**Searching among crystals that contain copper for a crystal with a chosen longitudinal speed of sound**

Which of 11 crystals that contain copper has a longitudinal speed of sound of 3.927 km/s, to within 0.060 km/s? The longitudinal speed of sound is calculated for one candidate after another with PET-OMAD-S in UPET.

Each candidate comes with a known mean atomic mass, listed here.

<table>
<tr><th>candidate</th><th>structure</th><th>mean atomic mass (u)</th></tr>
<tr><td>CaCu4Pt</td><td>P-6m2</td><td>81.56</td></tr>
<tr><td>Al4Cu</td><td>I4/mmm</td><td>34.29</td></tr>
<tr><td>ZnCu2GeS4</td><td>I-42m</td><td>49.17</td></tr>
<tr><td>Hf2Cu</td><td>I4/mmm</td><td>140.18</td></tr>
<tr><td>Cu3Rh</td><td>Cu3Au type</td><td>73.39</td></tr>
<tr><td>CuAg3Ge2S6</td><td>P1</td><td>60.40</td></tr>
<tr><td>CdCu2SnTeSe3</td><td>Ama2</td><td>90.34</td></tr>
<tr><td>GaCdCu</td><td>Pmmm</td><td>81.89</td></tr>
<tr><td>Cu2HgGeTe4</td><td>I-42m</td><td>113.84</td></tr>
<tr><td>Cu3PS4</td><td>Pm</td><td>43.73</td></tr>
<tr><td>Cu2NCl</td><td>C2</td><td>44.14</td></tr>
</table>

Guiding the choice is a rule from earlier results for crystals that contain copper: as mean atomic mass rises, longitudinal speed of sound mostly falls.

1. A first calculation on CdCu2SnTeSe3 yields 3.675 km/s.
2. The value lies below the target. A candidate with a lower mean atomic mass is needed. CaCu4Pt, at 81.56 u, gives 4.487 km/s.
3. Next, GaCdCu is chosen, since its mean atomic mass of 81.89 u lies nearest to the 87.62 u given by a straight line through the last two results. It gives 3.901 km/s.

Here the result is within the tolerance around the target 3.927 km/s, so this is the crystal sought.